**Which of the crystals that contain aluminium meets the minimum direct gap requirement**

We look for a crystal with a minimum direct gap of 3.62 eV, within 0.10 eV, among 11 crystals that contain aluminium. Candidates are calculated one at a time with optB88-vdW, using SIESTA.

Earlier calculations give the volume per atom of each candidate, as listed below.

| candidate | volume per atom (Å³) |
|---|---|
| KAlMo2O8 (P-3m1) | 15.724 |
| LuAlO3 (R32) | 11.330 |
| SrHfAl2O6 (R32) | 10.463 |
| YAlO3 (P6_3/mmc) | 12.050 |
| Al4Sb3P (P-43m) | 27.920 |
| LaAl2BiO6 (R32) | 11.187 |
| Al2InN3 (P3m1) | 12.479 |
| Al3InSb4 (P-43m) | 31.870 |
| LaScAl2O6 (P-3m1) | 12.197 |
| Y3AlN4 (Cm) | 15.927 |
| YAlO3 (R32) | 11.681 |

For crystals that contain aluminium, earlier results indicate that the minimum direct gap is mostly smaller where the volume per atom is larger. The choice of candidates follows this trend.

First, LuAlO3 is calculated, giving 4.15 eV. That is too high. A candidate with a larger volume per atom is needed, so KAlMo2O8 (15.724 Å³) comes next and gives 3.68 eV. The result lies within the tolerance, which makes this the crystal the search set out to find.